# Among crystals that contain cadmium: a crystal with a target minimum direct gap

Here, 11 crystals that contain cadmium are candidates. One of them should have a minimum direct gap of 0.342 eV, within 0.060 eV. The candidates are calculated one by one with RPBE, using VASP. For the structures, an earlier relaxation with PBE was used. The candidates are listed below, with their known mean atomic mass.

```
candidate        structure  mean atomic mass (u)
Cd4Te3Se               R3m                113.93
CdTe                P3_121                120.00
Cd2SeS                  Cm                 83.96
ZnCd2Se2S               Cm                 80.03
Cd2SiO4             I4/mmm                 45.27
HfCdO3                  Cm                 67.78
Cd2TeSe               P3m1                107.85
Cd4SiGeSn2O12          R-3                 48.99
CdTe           zinc blende                120.00
AlInCdO4               R3m                 45.46
Cd4SiGeO8              I-4                 48.45
```

The choice is guided by earlier results for crystals that contain cadmium. In these, a higher mean atomic mass mostly went with a smaller minimum direct gap.

First, Cd4SiGeO8 is calculated. The result is 1.533 eV. The result is too high. A higher mean atomic mass is therefore sought. Cd2TeSe is chosen (107.85 u), and it gives 0.313 eV. This crystal meets the requirement. The search is finished after two runs.